Thickness of a film with (100) faces needed to reach a target ionisation energy for SiO2 (rutile)

Sought here is the thickness of a film with (100) faces that gives SiO2 (rutile) an ionisation energy of 8.691 eV within 0.010 eV. The values come from PBEsol in SIESTA 5.4.2. Sampling is restricted to 4.2, 6.4, 8.5 and 10.6 Å, with nothing in between.

Starting at 8.5 Å yields 8.628 eV. That is too low, and one run does not show which way to go, so a second run follows at 4.2 Å. It gives 8.840 eV. Between 4.2 Å and 8.5 Å the target is crossed. A run at 6.4 Å, in between, gives 8.693 eV. The target of 8.691 eV is met within the tolerance, and the search is complete after three runs.